**Screening of crystals of three elements for a target band gap**

The objective was a band gap of 5.13 eV, within 0.20 eV, from one of 16 crystals of three elements. Candidates were calculated one after another in GPAW 26.7.0 with PBEsol. The geometries used were taken from prior relaxations with r2SCAN. The candidates and their known mean atomic mass were as follows.

<table>
<tr><th>candidate</th><th>mean atomic mass (u)</th></tr>
<tr><td>Ga2GeO5 (C2/c)</td><td>36.51</td></tr>
<tr><td>In2PTe (R-3m)</td><td>97.05</td></tr>
<tr><td>AlIn5N6 (P31m)</td><td>57.09</td></tr>
<tr><td>K2WO4 (C2/m)</td><td>46.58</td></tr>
<tr><td>NbCo4W (P-6m2)</td><td>85.41</td></tr>
<tr><td>Li3ICl2 (I4/mmm)</td><td>36.44</td></tr>
<tr><td>MgCuSn (half-Heusler)</td><td>68.85</td></tr>
<tr><td>Si2N2O (Cmc2_1)</td><td>20.04</td></tr>
<tr><td>LiSbSe2 (Pmmn)</td><td>71.66</td></tr>
<tr><td>ZrHf5C6 (C2/m)</td><td>87.98</td></tr>
<tr><td>TiGeO4 (Pnc2)</td><td>30.75</td></tr>
<tr><td>KSn2Br5 (I4/mcm)</td><td>84.50</td></tr>
<tr><td>CoAuSn8 (C222)</td><td>120.56</td></tr>
<tr><td>Cu2GeSe3 (Imm2)</td><td>72.77</td></tr>
<tr><td>Zr3Si5C8 (P-4)</td><td>31.89</td></tr>
<tr><td>TiMoSi4 (P2_1/m)</td><td>42.69</td></tr>
</table>

The candidates were ordered using a trend found in earlier results for crystals of three elements: those with a higher mean atomic mass mostly had a smaller band gap.

The search started with MgCuSn, which gave 0.00 eV.

The value was below the target. Si2N2O followed, with a lower mean atomic mass of 20.04 u, and yielded 5.22 eV.

This crystal satisfied the criterion, and the search was closed.